# Matching a wanted density within crystals of two elements

Which of 15 crystals of two elements has a density of 4.4 g/cm³, within 0.4 g/cm³? The density is calculated with PBE in VASP, one candidate at a time. The mean atomic mass of each candidate is already known. The table lists it.

| candidate | structure | mean atomic mass (u) |
|---|---|---|
| AuI3 | ReO3 type | 144 |
| Tl2I5 | F-43m | 149 |
| PdBr | P2_13 | 93 |
| GaP | Pmmm | 50 |
| BeC2 | P-3m1 | 11 |
| TaAg3 | Cu3Au type | 126 |
| BeSi | Amm2 | 19 |
| Ge2S | R3m | 59 |
| MgW | C2/m | 104 |
| Be3Te4 | P6_3/m | 77 |
| NaH | R-3m | 12 |
| Ta5F2 | Pm | 135 |
| SiGe5 | P-6m2 | 65 |
| Mg3B | P2_1 | 21 |
| TiO2 | P4_2nm | 27 |

Earlier work on crystals of two elements shows a trend. A higher mean atomic mass mostly comes with a higher density. The next candidate is chosen with this in mind.

First comes Ta5F2. Its result is 14.4 g/cm³. This is too high. So a crystal with a lower mean atomic mass is next: BeC2, with a mean atomic mass of 11 u. It gives 2.8 g/cm³. The last two results suggest, on a straight line, a mean atomic mass of about 28 u. So TiO2 comes next, with 27 u. It gives 4.1 g/cm³. This is the crystal that was looked for. The search took three runs.